**A screen of films with (11-20) faces by ionisation energy**

This brief searches 14 films with (11-20) faces for one whose ionisation energy is 5.514 eV, to within 0.090 eV. Each candidate is calculated in turn with HSE06@PBE, using GPAW. All geometries had been relaxed with PBE prior to the calculations reported here. The table lists the band gap of each candidate, taken from earlier calculations.

```
candidate         crystal structure                    film  band gap (eV)
SiGe5(11-20)                   P3m1         6.1 Å, H-capped           1.89
CsRbO(11-20)                      –  8 Å, Rb at the surface           1.64
Zn2TeS(11-20)                   R3m                   4.1 Å           3.52
SiGe3(11-20)                    R3m         4.0 Å, H-capped           2.65
CdS(11-20)                 wurtzite                   6.3 Å           2.86
ZnS(11-20)                 wurtzite                   3.8 Å           4.23
CsKBr2(11-20)                  R-3m                   7.4 Å           4.62
BaCO3(11-20)                    R3m                  10.8 Å           5.55
Pb2TeSe(11-20)                 R-3m                   9.0 Å           1.50
Pb3TeSeS(11-20)                P3m1                   8.9 Å           1.73
Mg2PCl(11-20)                  P3m1                   7.9 Å           2.29
Zn2CdHgS4(11-20)               P3m1                   8.0 Å           2.56
ZnCdO2(11-20)                  P3m1                   3.4 Å           2.92
GaBP2(11-20)                   P3m1                   3.5 Å           1.97
```

Among films with (11-20) faces, a larger band gap mostly goes with a higher ionisation energy, according to earlier results. The search uses this to choose the next candidate.

The first candidate is CsKBr2(11-20), and its ionisation energy comes out as 6.109 eV. The result lies above the target. The next candidate therefore has a smaller band gap: ZnS(11-20), at 4.23 eV, which gives 7.190 eV. Contrary to the rule of thumb, ZnS(11-20) took the value further from the target. The band gap is clearly not all that counts, and the search continues. Since the value is too high, we turn to Mg2PCl(11-20), with a smaller band gap of 2.29 eV. The result is 5.491 eV. With this result, the search has found its crystal after three runs.